Search for a wanted band gap among films that contain germanium

The goal is a band gap of 3.51 eV, within 0.10 eV, and the candidates are 12 films that contain germanium. Calculations with PBEsol in VASP are done for one candidate at a time.

Previous calculations provide the mean nearest-neighbour distance for all candidates, summarised here.

| candidate | crystal structure | film | mean nearest-neighbour distance (Å) |
|---|---|---|---|
| GeTe2O6(010) | P2_1/c | 13.7 Å | 1.892 |
| Mg2Ge(111) | antifluorite | 14.7 Å | 2.725 |
| Si3GeC2(100) | I-4m2 | 4.9 Å | 1.950 |
| ZrTiSi2Ge2(100) | C2 | 4.4 Å | 2.490 |
| Si2GeSnC2(100) | I-4m2 | 3.5 Å | 1.957 |
| Y2HfGeO7(010) | Cm | 13.9 Å | 1.906 |
| NiPdSiGe(010) | Pmc2_1 | 5.9 Å | 2.340 |
| NbGe2(0001) | P6_222 | 6.8 Å | 2.669 |
| Li2GePbS4(100) | I-42m | 9.7 Å | 2.361 |
| CaLi2GeO4(100) | I-42m | 5.1 Å | 1.859 |
| Li2GeO3(100) | Cmc2_1 | 4.8 Å | 1.791 |
| Mg4Ge3Sn2(111) | – | 11 Å, Sn at the surface | 2.787 |

Earlier results for films that contain germanium show that those with a larger mean nearest-neighbour distance mostly have a smaller band gap. This guides the choice of candidates.

First, GeTe2O6(010) is calculated, giving 2.51 eV. The result is below the target. We therefore move to a crystal with a smaller mean nearest-neighbour distance, namely Li2GeO3(100) (1.791 Å), which gives 3.70 eV. From the last two results, a straight line reaches the target at a mean nearest-neighbour distance of roughly 1.807 Å. The remaining candidate closest to this is CaLi2GeO4(100), at 1.859 Å, and it gives 3.47 eV. This crystal meets the requirement, and the search ends here.